For Al2GaAs3 (P3m1), the biaxial strain in the (0001) plane is sought at which the band gap equals 1.792 eV within 0.020 eV. The search uses HSE06@PBE as implemented in GPAW. The geometries used here are not relaxed with the same method as the properties. They come from an earlier relaxation with r2SCAN. The set of permitted settings is limited to 0, +0.5, +1 and +1.5 %, and any run must use one of these.

The search begins at +1.5 %, where the value is 1.548 eV. Next is +1 %, which gives 1.664 eV. It was chosen because the first run, at an extreme of the range, gave a value below the target, so only one side of the range was left to search. The last two points, joined by a straight line, meet the target at around +0.45 %. Taking the nearest available setting, +0.5 %, the result is 1.783 eV. The search therefore stops at +0.5 %, where the value of 1.783 eV meets the target of 1.792 eV. In all, three runs were needed.

For reference, the runs are summarised below in the sequence in which they were made.

```
strain (%)  band gap (eV)
1.5                 1.548
1                   1.664
0.5                 1.783
```